I sought the thickness of a film with (110) faces at which the ionisation energy of Na2Se (antifluorite) reaches 4.998 eV within 0.010 eV, using HSE06@PBE calculations in GPAW 26.7.0. The crystal structures were relaxed beforehand with PBE. Calculations can be carried out only at the following settings: 4.8, 9.7, 14.5 and 19.4 Å.

The initial calculation at 9.7 Å resulted in 5.261 eV.

With the result above the target and no direction yet known, I tried 19.4 Å next, which gave 5.276 eV.

The last step moved the wrong way, so I next tried 4.8 Å, on the other side, which gave 5.004 eV.

With this value inside the tolerance, I stopped the search after three runs in total.